## Adjusting strain along [100] under uniaxial stress to reach a target uniaxial stress in Mo3P (I-42m)

We want the strain along [100] under uniaxial stress at which Mo3P (I-42m) has a uniaxial stress of 2.0 GPa, with a tolerance of 0.4 GPa. Each run is a PBEsol calculation in Quantum ESPRESSO 7.5. Runs can be done at -1.6, -0.8, +0.8 and +1.6 %, and at no other setting.

The first run, at −0.8 %, gives −2.1 GPa.

At this point the result is too low. It is known that more stretching needs more tensile stress. Applying this, the next setting is +0.8 %, and the run gives 2.0 GPa. No further runs are needed, because this value is within the tolerance. In total, the search took two runs.